A search was made for the pressure at which the density of GaB2AsN2 (P3m1) equals 5.219 g/cm³ to within 0.010 g/cm³, using PET-OMat-S as implemented in UPET. Only the settings 0, 2.5, 5, 7.5 and 10 GPa can be examined, as the runs are restricted to these values.

The search begins at 0 GPa, where the value is 5.069 g/cm³.

It is known that pressure raises the density. As the result so far was too low, the search continued with 5 GPa, yielding 5.213 g/cm³. This lies within the tolerance, and the search ended there.